The question was which of 11 films that contain thallium had an electron affinity of 3.330 eV, within 0.080 eV. The electron affinity was calculated for one candidate at a time with r2SCAN in VASP 6.6.1. The crystal structures had been relaxed with PBEsol before these calculations were made. The table below lists the band gap of the candidates, as obtained in earlier calculations.

\begin{tabular}{lrrr}
\hline
candidate & crystal structure & film & band gap (eV) \\
\hline
CsK3Tl2Br6(11-20) & – & 7 Å, Tl at the surface & 3.83 \\
Tl2BrCl(11-20) & R-3m & 9.1 Å & 3.32 \\
TlBiTeSe(11-20) & R3m & 6.6 Å & 0.41 \\
InTlSe2(101) & I4/mcm & 10.4 Å & 1.56 \\
In3Tl2I5(001) & – & 12 Å, Tl at the surface & 1.79 \\
AlTlSeS(11-20) & R3m & 7.3 Å & 1.51 \\
TiTl2F6(11-20) & P-3m1 & 5.9 Å & 4.22 \\
CsTlICl(110) & P4mm & 6.8 Å & 3.79 \\
Tl3IBr2(11-20) & P-6m2 & 9.1 Å & 2.77 \\
KMg3Tl2Bi3(100) & – & 7 Å, Tl at the surface & 0.47 \\
InTlS2(11-20) & R-3m & 7.7 Å & 1.32 \\
\hline
\end{tabular}

For films that contain thallium, a larger band gap had mostly coincided with a smaller electron affinity in earlier results, so candidates were selected with this in mind.

Starting with InTlSe2(101), the electron affinity was found to be 3.437 eV. The result was too high. A candidate with a larger band gap was therefore chosen, In3Tl2I5(001) at 1.79 eV, and it gave 3.283 eV. The search therefore ended with this crystal, which came within the tolerance of the target.